The question is which of 11 crystals of two elements has a density of states near the Fermi level of 1.25 states/eV per atom, to within 0.04 states/eV per atom. The density of states near the Fermi level is calculated for one candidate at a time with rev-vdW-DF2 in CP2K. The geometries used here come from an earlier relaxation with PBE.

Below, for each candidate, is its mean atomic mass, which is known beforehand.

```
candidate	mean atomic mass (u)
ZrN (NiAs type)	53
NbRu2 (cubic Laves)	98
InRh (CsCl type)	109
Ru2Mo (cubic Laves)	99
TiSi2 (Cmcm)	35
HfMo (Cmmm)	137
Ga3Ge2 (R-3m)	71
ZrN (rock salt)	53
TiTa (CsCl type)	114
TiW2 (Cmmm)	139
CuO (P4_2/mmc)	40
```

For crystals of two elements, earlier data show a higher density of states near the Fermi level mostly accompanying a higher mean atomic mass. That trend informs which candidate comes next.

First up is TiSi2, which gives 0.27 states/eV per atom. That is too low, so a crystal with a higher mean atomic mass is next: Ru2Mo, whose mean atomic mass is 99 u. It gives 1.39 states/eV per atom. On a straight line through the last two results, the target would lie at a mean atomic mass of roughly 91 u. Among the remaining candidates NbRu2 comes closest, with 98 u. It gives 1.23 states/eV per atom. That matches the target of 1.25 states/eV per atom. Search closed after three runs.